Which of the sheets that contain magnesium has the desired electron affinity?

Among 11 sheets that contain magnesium, the search is for a crystal with an electron affinity of 3.70 eV, allowing 0.08 eV. Each candidate's electron affinity is computed in turn with HSE06@PBE in GPAW. Relaxation of the crystal structures preceded these calculations and was carried out with PBEsol. For each candidate, the band gap is already known from previous calculations:

```
candidate    band gap (eV)
MgBr2                 6.07
Mg2SnBr6              3.71
Mg2PbBr6              4.17
Mg2Cd2I5Cl3           3.05
MgIn2Se4              1.66
Mg2GeBr6              4.02
MgAl2S4               3.18
MgCl2                 7.49
MgCdICl3              4.42
MgBi2Se4              1.34
MgCdI4                3.23
```

Previous results for sheets that contain magnesium reveal that the band gap and the electron affinity tend to move in opposite directions, those with a larger band gap mostly having a smaller electron affinity. This helps to narrow the search.

1. For MgBr2, the first crystal examined, the result is 2.07 eV.
2. The last result lies below the target, which points to a crystal with a smaller band gap. MgIn2Se4, at 1.66 eV, produces 4.19 eV.
3. The target should lie near a band gap of 2.68 eV, by a straight line through the last two results. Mg2Cd2I5Cl3 has 3.05 eV, the nearest value left. The calculation gives 3.59 eV.

No crystal emerged from this search. According to the results and the rule that steered it, the crystal in question ought to have a band gap of between 1.66 eV and 3.05 eV, but none of the candidates still untried lies there. The nearest value, 3.59 eV, belonged to Mg2Cd2I5Cl3.